Runs with WC in SIESTA 5.4.2 search for the pressure that brings the volume per atom of Cu6Pt (R-3m) to 11.919 Å³, within 0.030 Å³. The available settings are 0, 2.5, 5 and 10 GPa, and nothing in between can be run.

Starting at 0 GPa yields 12.076 Å³. Because pressure lowers the volume per atom, a value that is too high calls for a move toward 5 GPa. There the result is 11.772 Å³. The last two results, joined by a straight line, point to about 2.6 GPa. At 2.5 GPa, the closest setting, the value is 11.924 Å³. Here the search ends, since the result is within the tolerance.

For reference, the runs in the order they were carried out:

```json
[
  {"pressure (GPa)": 0, "volume per atom (Å³)": 12.076},
  {"pressure (GPa)": 5, "volume per atom (Å³)": 11.772},
  {"pressure (GPa)": 2.5, "volume per atom (Å³)": 11.924}
]
```